Here there are 13 crystals of three elements, and the goal is the one whose effective hole mass comes to 1.6 mₑ, within 0.1 mₑ. Each candidate is calculated separately with PBE, using FLEUR MaX-R8.1. The geometries used here come from an earlier relaxation with PBEsol.

Each candidate's band gap is already known from earlier calculations, and the table below lists them:

```
candidate,structure,band gap (eV)
CaMg2N2,P-3m1,2.2
LiSbSe2,R-3m,0.6
Al4Sb3As,P-43m,0.8
CaSb2O6,P-31m,2.9
NbAlO4,P2_1/c,1.7
TlSbI4,Cmmm,0.5
BeCdF4,Cmmm,3.9
CaMg2Bi2,P-3m1,0.6
AgBiS2,R-3m,0.4
ScAl2N3,P3m1,3.0
LiAgCl2,P4/mmm,1.3
AgAuS,Cmcm,0.4
Mg3ZnSe4,R-3m,0.9
```

For crystals of three elements, earlier results show that the band gap and the effective hole mass mostly rise together, with a larger band gap going along with a larger effective hole mass, and that guides the search.

We start with LiSbSe2, and its effective hole mass comes out as 0.7 mₑ. Since that is too low, NbAlO4, with a larger band gap of 1.7 eV, is next. Result: 1.6 mₑ. So the search stops here, since this crystal is the one we were after, found after two runs.